**Matching a required electronic permittivity within a set of crystals that contain gallium**

The objective was an electronic permittivity of 6.97, within 0.20, from one of 9 crystals that contain gallium. Candidates were calculated one after another in the unnamed code with PBEsol.

Earlier calculations had given the following values of band gap for the candidates.

```
candidate     structure  band gap (eV)
Al2Ga3InAsN5         P3           1.31
Al2Ga2SnO8         C2/m           2.89
LuGaIn2O6         P-6m2           1.48
Al3GaIn2P6           Cm           1.34
HfZnGa2N4         I-42m           2.17
Ga6PN5             P31m           1.30
NaGaS2            I-42d           2.60
Sc2GaIn2N5         C2/m           1.44
GaAlP2           Pmc2_1           1.32
```

Among crystals that contain gallium, earlier data showed band gap and electronic permittivity mostly moving in opposite directions: a larger band gap usually meant a lower electronic permittivity. Candidates were picked accordingly.

The search started with NaGaS2, which gave 4.73.

Since the value fell short of the target, HfZnGa2N4 was chosen for its smaller band gap of 2.17 eV. The result was 6.53.

The value was below the target. LuGaIn2O6 followed, with a smaller band gap of 1.48 eV, and yielded 4.77.

Against expectation from the band gap, the result for LuGaIn2O6 moved away from the target. The search was continued. With the result too low, the search moved to a smaller band gap: Ga6PN5 (1.30 eV), which gave 7.07.

This crystal fulfilled the target, 6.97, and the search ended after four runs.